The question is at which pressure the lattice parameter c of TaVN2 (P-6m2) reaches 5.4423 Å, to within 0.0020 Å. Calculations with ABINIT at the LDA level are used to answer it. Calculations are, however, available only at 0, 3, 6 and 12 GPa, so the answer must be drawn from these settings alone.

The first run, at 12 GPa, gives 5.3992 Å.

Because pressure usually shortens the lattice parameters, a value that is too low indicates which side of the range to explore. The next run, at 3 GPa, yields 5.4320 Å.

On a linear estimate, the target should be met at approximately 0.2 GPa. The closest setting on offer is 0 GPa, and there the result is 5.4437 Å.

This falls within the tolerance, and the search concludes after three runs.